Using PBE in SIESTA, we calculate the maximum zone-centre phonon frequency without LO shift of 11 crystals that contain niobium one by one until a value of 265.21 cm⁻¹, within 20.00 cm⁻¹, is found.

The following table lists the volume per atom of the candidates, taken from earlier calculations.

```
candidate         structure  volume per atom (Å³)
NbNiSi         half-Heusler                 15.29
NbMoCN                 P3m1                 10.83
Na2TaNbO6            P4/mmm                 12.57
TiNb2N3               P-6m2                 10.62
KNbS3                   R3m                 24.08
KNbO3      cubic perovskite                 13.09
NbN               NiAs type                 10.81
KNbSe3                  R3m                 28.15
NbSi                   Cmmm                 15.95
NbAl2Ni              I4/mmm                 14.62
Ti7Nb                 Im-3m                 17.37
```

For crystals that contain niobium, earlier results indicate that the maximum zone-centre phonon frequency without LO shift is mostly lower where the volume per atom is larger. This trend guides the search. We start with KNbS3, which gives 390.58 cm⁻¹. Being above the target, the result calls for a larger volume per atom. The next candidate, KNbSe3 at 28.15 Å³, gives 260.76 cm⁻¹. This matches the target of 265.21 cm⁻¹, so the search ends with this crystal.